### Crystals of four elements: a search by formation energy

Here we have 11 crystals of four elements, and we look for one with a formation energy of -1.9841 eV/atom, within 0.0900 eV/atom. The formation energy is calculated for one candidate at a time with PBEsol in VASP 6.6.1. Here is the mean atomic mass of each candidate, which is already known:

| candidate | structure | mean atomic mass (u) |
|---|---|---|
| BaRu2Sb2S | P4/mmm | 102.5 |
| Sc3AlInN5 | Cm | 34.7 |
| TaCoAgRu | Pmmm | 112.2 |
| CdPbTeSe | P3m1 | 131.5 |
| Sc2Al3InN6 | C2/m | 30.8 |
| AlIn4As4N | Cm | 80.0 |
| Sr2MgTeO6 | C2/m | 42.3 |
| KScNb2O6 | P4/mmm | 36.6 |
| CrAg6GeS8 | Pm | 64.3 |
| ZnCdSn6Te8 | I4/mmm | 119.4 |
| Co3Si2SeS | R3m | 49.1 |

Here is a helpful pattern from earlier results: among crystals of four elements, the mean atomic mass and the formation energy mostly rise together. So we let the mean atomic mass guide our choice.

1. We begin with KScNb2O6, and the result is -2.4693 eV/atom.
2. That is too low, so next we try a crystal with a higher mean atomic mass: Co3Si2SeS, whose mean atomic mass is 49.1 u. It gives -0.3101 eV/atom.
3. Following a straight line through the two latest results, we want a mean atomic mass near 39.4 u. Sr2MgTeO6, with 42.3 u, is the closest one left. It gives -2.4392 eV/atom.

Here the search comes to an end without a hit. To see why, look at the range: based on what we have computed and the rule behind the search, the mean atomic mass should sit between 42.3 u and 49.1 u. Every candidate still left lies outside it. Of the crystals we did compute, Sr2MgTeO6 came closest, with -2.4392 eV/atom.